Control of band gap in LaLuAl2O6 (I-42m) by strain along [110] under uniaxial stress

The aim is to find the strain along [110] under uniaxial stress that brings the band gap of LaLuAl2O6 (I-42m) to 3.835 eV with a tolerance of 0.007 eV. Calculations are carried out at the PBE level in CP2K 2026.2. Runs are available exclusively at -2, -1, 0, +1 and +2 %, and no intermediate settings were examined.

The search begins at 0 %, where the value is 3.790 eV. The value is too low. Since one run alone does not show which way to proceed, a further run is made at +2 %, which yields 3.839 eV. The target is reproduced within the tolerance, and the search terminates at this point.